The search looked for an effective hole mass of 0.395 mₑ, within 0.010 mₑ, among 10 crystals that contain sulfur. Each candidate was calculated in turn in FLEUR at the revPBE level. All crystals were taken in structures that had already been relaxed with PBEsol. The band gap of each candidate, known from earlier calculations, was as follows.

| candidate | structure | band gap (eV) |
|---|---|---|
| MgHgS2 | P-4m2 | 1.288 |
| BeCdSeS | P3m1 | 1.206 |
| Ca4Te3S | Pm-3m | 1.659 |
| Ca4TeS3 | Pm-3m | 2.069 |
| Ca2TeS | P4/mmm | 1.757 |
| CaS | rock salt | 2.386 |
| Cu4SO | P-43m | 1.171 |
| Li4SeS | R-3m | 3.094 |
| TaCu3S4 | P-43m | 1.956 |
| Zn2TeS | P3m1 | 0.432 |

Earlier results for crystals that contain sulfur showed that those with a larger band gap mostly had a larger effective hole mass, and this guided the choice of candidates.

1. Cu4SO was calculated first. Its effective hole mass was 0.363 mₑ.
2. Too low. The search moved to a larger band gap and chose MgHgS2, at 1.288 eV, which gave 0.393 mₑ.

This crystal matched the target of 0.395 mₑ, and the search was ended after two runs.